Determination of the biaxial strain in the (100) plane that yields a target mean nearest-neighbour distance in BaEuNi4P4 (C2/m)

The question addressed here is at which biaxial strain in the (100) plane the mean nearest-neighbour distance of BaEuNi4P4 (C2/m) reaches 2.4219 Å, within 0.0008 Å. It is answered by PET-OMat-S calculations in UPET 0.3.1. Only the settings -1.2, 0, +1.2 and +2.4 % are accessible to the calculations.

A first calculation at 0 % gives 2.4274 Å. The current value is too high. It is known that stretching a crystal usually moves its atoms apart. The search therefore moves to -1.2 %, which yields 2.4224 Å. This value meets the target of 2.4219 Å within the tolerance, and no further run is needed.